We determine, with PBE calculations in VASP, the biaxial strain in the (001) plane that brings the density of Al2GaAs2P (Cm) to 3.83 g/cm³ within 0.01 g/cm³. Calculations are available only at -2.25, -1.5, -0.75 and 0 %.

A first calculation at 0 % gives 3.72 g/cm³. It is known that stretching a crystal usually lowers its density. With the value so far too low, the search moves to -1.5 %, which yields 3.79 g/cm³.

Drawing a straight line through the last two results gives about -2.36 % for the target. We use -2.25 %, the nearest available setting, and obtain 3.83 g/cm³. The result lies within the tolerance, so the search stops here.

Below, the runs described in this section are listed in the order of execution.

| strain (%) | density (g/cm³) |
|---|---|
| 0 | 3.72 |
| -1.5 | 3.79 |
| -2.25 | 3.83 |